## Determination of the strain along [11-20] under uniaxial stress at which InSe (P-6m2) attains a specified band gap

Calculations with HSE12s, carried out in VASP, were used to determine the strain along [11-20] under uniaxial stress at which the band gap of InSe (P-6m2) equals 1.02 eV within 0.02 eV. Structural relaxation was carried out separately, with HSE06+D3, before the properties were computed. Results exist for the settings 0, +1.2, +2.4 and +3.6 % only. Intermediate settings were not computed.

At 0 %, the initial calculation yields 1.27 eV.

The search began at the end of the range of settings. That result exceeded the target, which leaves settings in only one direction. Accordingly, +2.4 % followed, with a result of 1.08 eV.

A linear estimate from the last two results places the target near +3.2 %. The closest setting, +3.6 %, gives 0.98 eV.

The search ends without a match. Settings +2.4 % and +3.6 % are neighbours, and their results bracket 1.02 eV, yet both fall outside the tolerance. Linear interpolation places the target at roughly +3.1 %. The nearest result is that of +3.6 %, namely 0.98 eV.